Selecting from films with (010) faces that contain phosphorus a crystal with a chosen ionisation energy

Among 11 films with (010) faces that contain phosphorus, we look for one whose ionisation energy is 5.12 eV, to within 0.03 eV. Each candidate is calculated in turn with r2SCAN, using the unnamed plane-wave code.

We begin from the band gap of the candidates, available from earlier calculations and listed below.

| candidate | crystal structure | film | band gap (eV) |
|---|---|---|---|
| Al2Ga2AsP3(010) | Cm | 9.8 Å | 1.264 |
| In5AsP3N(010) | Imm2 | 6.1 Å | 0.271 |
| GaIn2AsP2(010) | Cc | 12.3 Å | 1.379 |
| AlGa3PN3(010) | Cm | 5.0 Å | 1.713 |
| NiAsP(010) | Pca2_1 | 5.6 Å | 0.167 |
| OsP2(010) | Pnnm | 8.8 Å | 0.265 |
| AlGaInP3(010) | Imm2 | 4.0 Å | 2.058 |
| Sr2ZnBiP(010) | P2_1/m | 8.9 Å | 1.089 |
| HgP4(010) | P2_1/c | 15.6 Å | 0.694 |
| Nb2AsP(010) | Imm2 | 3.4 Å | 0.174 |
| AlInP2(010) | Pmc2_1 | 13.8 Å | 1.730 |

The choice is guided by what earlier results show for films with (010) faces that contain phosphorus: a larger band gap usually comes with a higher ionisation energy.

1. We begin with NiAsP(010) and obtain 4.83 eV.
2. Since the value is too low, the next candidate is HgP4(010), with a larger band gap of 0.694 eV. Its result is 5.12 eV.

This crystal satisfies the search, which ends here after two runs.